Using PBEsol in VASP 6.6.1, I calculate the density of 11 crystals of space group R-3m that contain silicon one by one until one comes to 7.70 g/cm³, within 0.40 g/cm³. The following table gives the known mean atomic mass of every candidate.

```
candidate  mean atomic mass (u)
W2SiC                    101.94
Ta2SiC                   100.50
MgAl3Si8                  27.49
ZrNiSi4                   43.71
Si4Sn                     46.21
TaNbSi2                   82.51
Si7Sn                     39.41
HfNbSi2                   81.89
MoSiN2                    38.01
TaVSi2                    72.02
HfTaSi2                  103.90
```

Among crystals of space group R-3m that contain silicon, earlier results show that a higher mean atomic mass mostly comes with a higher density. So I use the mean atomic mass to decide which candidate to try. I begin the search with ZrNiSi4 and obtain 4.70 g/cm³. This is too low, so I take a crystal with a higher mean atomic mass next: TaVSi2, whose mean atomic mass is 72.02 u. It gives 7.80 g/cm³. It matches the target of 7.70 g/cm³ within the tolerance, so this is the crystal I was looking for.